**Determination of the biaxial strain in the (001) plane that yields a prescribed mean nearest-neighbour distance in BiFeO3 (P4mm)**

A sequence of runs with rev-vdW-DF2 in VASP is carried out to identify the biaxial strain in the (001) plane at which the mean nearest-neighbour distance of BiFeO3 (P4mm) equals 2.002 Å within 0.001 Å. The settings considered here are restricted to 0, +1, +2 and +3 %.

Starting at 0 %, the calculation gives 1.995 Å.

It is known that stretching a crystal usually moves its atoms apart. With the current value too low, the calculation was therefore repeated at +2 %, which yielded 2.002 Å.

This lies within the tolerance, and the search was concluded after two runs.